## Which of the films that contain tellurium has the minimum direct gap we want

You wanted to know which of the 12 films that contain tellurium has a minimum direct gap of 1.597 eV, within 0.060 eV. Since the minimum direct gap has to be calculated for one candidate at a time, I ran them one after another with PBE in VASP 6.6.1. From earlier calculations, the mean nearest-neighbour distance of each candidate is already known, as the table below shows.

```
candidate           crystal structure    film  mean nearest-neighbour distance (Å)
Cd5TeSe4(100)                   I-4m2   8.9 Å                                2.656
MgZnCd2Te4(010)                    Cm   6.9 Å                                2.727
Zn5Te3Se2(11-20)                  R3m   4.3 Å                                2.501
Mg2ZnHgTe4(11-20)                 R3m   4.6 Å                                2.701
Pb3TeSeS(11-20)                  P3m1   4.4 Å                                2.826
Zn2Cd3TeSe4(010)                   Cm   6.5 Å                                2.545
MgZnCdTe3(11-20)                 P3m1   4.5 Å                                2.688
MgPb2Te2Se(110)                  I4mm  12.6 Å                                2.887
GeSn2Te2Se(11-20)                P3m1   8.7 Å                                2.805
Zn2BeHg2Te5(11-20)                R3m   6.6 Å                                2.627
Bi4Te3(11-20)                    R-3m   8.9 Å                                2.990
HgWTeO6(100)                  P-42_1m   8.0 Å                                1.873
```

In earlier results for films that contain tellurium, the ones with a larger mean nearest-neighbour distance mostly have a smaller minimum direct gap, so I picked candidates with that in mind. I started with Zn2BeHg2Te5(11-20), whose minimum direct gap came out at 1.244 eV. This was too low, which called for a smaller mean nearest-neighbour distance. I chose Zn5Te3Se2(11-20) at 2.501 Å, and the result was 2.329 eV. On a straight line through the previous two points the target falls at a mean nearest-neighbour distance of about 2.586 Å. Taking the nearest candidate left, Zn2Cd3TeSe4(010) (2.545 Å), gave 1.551 eV. That makes this crystal the one being looked for, and the search stops here.